Target for V6Cu2CO (P4/mmm): volume per atom of 12.1 Å³, tolerance 0.1 Å³. The setting varied is biaxial strain in the (001) plane. Calculations use PET-OMAD-S in UPET. We can compute at -1.5, 0, +1.5 and +3 %, and at no setting in between.

The starting run, at 0 %, yields 11.6 Å³.

Current result: too low. Because stretching a crystal usually gives it more volume, +3 % is the setting to try next. The run gives 12.1 Å³.

Done: 12.1 Å³ at +3 %. Two runs in all.